The task was to find, among 10 crystals of space group P3m1, one whose maximum zone-centre phonon frequency without LO shift was 658.95 cm⁻¹ within 20.00 cm⁻¹. Candidates were calculated one at a time with PET-OMat-S in UPET.

Values of bulk modulus for all candidates were already available from earlier calculations:

```
candidate	bulk modulus (GPa)
In2Pd2Bi	76
WGeC2	186
Zr2Ta3CrN6	256
In2Co2Au	99
TaMoN2	244
Si5Pb	66
AlCoPt	163
Cd3Hg3TeS5	47
AlGa2In3Sb6	40
Mg2AsI	38
```

We relied on a trend seen earlier for crystals of space group P3m1, where those with a higher bulk modulus mostly also had a higher maximum zone-centre phonon frequency without LO shift.

For the first candidate, Mg2AsI, the maximum zone-centre phonon frequency without LO shift came out as 291.13 cm⁻¹. Too low: the next choice was WGeC2, whose bulk modulus was higher at 186 GPa. The result was 635.20 cm⁻¹. The value fell short of the target, so we moved to a higher bulk modulus and took TaMoN2 (244 GPa), which gave 660.76 cm⁻¹. This was the crystal the search had been looking for, found after three runs.